Using PET-OMat-S in UPET, we go through 14 crystals that contain gallium one by one, looking for a bulk modulus of 147.27 GPa within 4.00 GPa. For each candidate, the mean nearest-neighbour distance from earlier calculations is as follows.

```
candidate            mean nearest-neighbour distance (Å)
AlGa2Bi3 (P6_3mc)                                   2.80
TiGa2Ag (P4/mmm)                                    2.82
Al3Ga4InSb6As2 (Pm)                                 2.61
AlGa5Sb6 (Cm)                                       2.69
GaBPN (Pmn2_1)                                      1.78
Mg2GaAgSe4 (I-42m)                                  2.51
Al4GaSb5 (R3m)                                      2.70
GaIn3SbP3 (Pmm2)                                    2.54
Al2Ga4P3N3 (Pm)                                     2.07
GaIn4As3P2 (R3m)                                    2.58
Ga8In2Sb5As5 (Cm)                                   2.57
NbGaC2 (P6_3mc)                                     2.05
GaW4S8 (F-43m)                                      2.35
AlGa5In2As8 (Cm)                                    2.51
```

In earlier results for crystals that contain gallium, the ones whose mean nearest-neighbour distance is larger mostly have a bulk modulus that is lower, so the mean nearest-neighbour distance is a useful guide here.

Our first calculation is for GaIn4As3P2 and gives 53.24 GPa. That is too low, so a crystal with a smaller mean nearest-neighbour distance is next: GaBPN, whose mean nearest-neighbour distance is 1.78 Å. It gives 151.36 GPa. Being too high, this points towards a larger mean nearest-neighbour distance. The candidate NbGaC2, with a mean nearest-neighbour distance of 2.05 Å, gives 145.89 GPa. This crystal meets the requirement, which finishes the search after three runs.